Goal: a band gap of 2.629 eV (tolerance 0.070 eV) among 15 crystals that contain tellurium. Method: HSE06@PBE in GPAW, one candidate per run. Before these calculations, I relaxed all structures with PBEsol. The candidates and their known mean atomic mass are as follows.

| candidate | mean atomic mass (u) |
|---|---|
| MgZn3Te4 (P3m1) | 91 |
| Cd4HgTe5 (Imm2) | 129 |
| MgCdTe2 (P-4m2) | 98 |
| Na2TeO3 (P321) | 37 |
| BaPbTe2 (P4/mmm) | 150 |
| TlBiTeSe (C2/m) | 155 |
| Zn6TeSeS4 (P3m1) | 61 |
| K2LaLuTe4 (C2/m) | 113 |
| TeO3 (R-3c) | 44 |
| MgZnHgTe3 (P3m1) | 112 |
| LiBiTeSe (Pmn2_1) | 106 |
| ZnCd3Te4 (P-43m) | 114 |
| NaSbTeSe (R3m) | 88 |
| Mg3Cd4Te6Se (Cm) | 98 |
| RbHfAgTe3 (P2_1/m) | 126 |

Among crystals that contain tellurium, earlier results indicate that a higher mean atomic mass usually comes with a smaller band gap. This tells me which candidate to try.

My first calculation was for BaPbTe2. It gave 1.515 eV.

Since the value falls short of the target, I took MgZnHgTe3, whose mean atomic mass is lower at 112 u. The result was 1.250 eV.

Against the rule of thumb, MgZnHgTe3 moved away from the target. Since the mean atomic mass does not decide everything, I carried on. Since the value falls short of the target, I took TeO3, whose mean atomic mass is lower at 44 u. The result was 2.662 eV.

This crystal is the one I was looking for.